## Exercise: choosing among crystals that contain selenium by formation energy

Exercise: which of 11 crystals that contain selenium has a formation energy of −0.194 eV/atom, within 0.020 eV/atom? The formation energy is calculated with PBE in VASP, one candidate at a time. For each candidate, the mean atomic mass is given:

```
candidate	structure	mean atomic mass (u)
GePbSb2TeSe4	Cm	107.43
Cd3HgSe2S2	Cm	94.99
Hg2PbSeS2	P3m1	125.25
CdSe	zinc blende	95.69
GaSbSe3	Cc	85.68
Zn7Se5S2	R3m	65.47
Zn2CdSeS2	Imm2	64.38
Mg3SnSe4	Pm-3m	63.44
MgZnTeSe	P3m1	74.06
GaInSe3	R-3	84.29
TaFePb2Se6	Fm-3m	112.50
```

Earlier results for crystals that contain selenium show mean atomic mass and formation energy mostly rising together: a higher mean atomic mass, a higher formation energy. The next candidate is chosen accordingly.

Calculating GePbSb2TeSe4 first yields a formation energy of −0.244 eV/atom. This is too low, so a crystal with a higher mean atomic mass comes next: TaFePb2Se6, with a mean atomic mass of 112.50 u. It gives −0.182 eV/atom. This is the one looked for. It agrees with −0.194 eV/atom within the tolerance.